**Finding a density match among crystals that contain indium**

Search across 11 crystals that contain indium. Target density: 4.13 g/cm³ ± 0.06 g/cm³. Each candidate is run with GFN1-xTB in tblite 0.8.0. The table lists the known mean atomic mass of each candidate.

```
candidate    structure  mean atomic mass (u)
AlInP2             R3m                 50.94
In5SbP4            R3m                 81.98
In4AsP3             Pm                 78.39
AlIn3P4          P-4m2                 61.92
Ga3In4AsP6         R3m                 66.37
In4SbAsP2          R3m                 89.74
Al4GaInP6         C222                 39.86
Al2GaIn2P5          Pm                 50.82
AlGa4InAs5P         Cm                 68.86
Al2GaInP4        P-4m2                 45.30
In7P6N            Imm2                 71.69
```

The choice follows a trend seen before in crystals that contain indium. A higher mean atomic mass there mostly means a higher density. In4SbAsP2 is run first and gives 5.20 g/cm³. The result is above target, so Ga3In4AsP6, with a lower mean atomic mass of 66.37 u, is next. It gives 4.49 g/cm³. Linear estimate: mean atomic mass near 54.52 u. AlInP2, at 50.94 u, is nearest among those left and gives 3.56 g/cm³. The last two points, joined by a straight line, reach the target at mean atomic mass ≈ 60.40 u. Next AlIn3P4 (61.92 u): 4.10 g/cm³. The result is close enough to 4.13 g/cm³, so this crystal is the one. Search finished.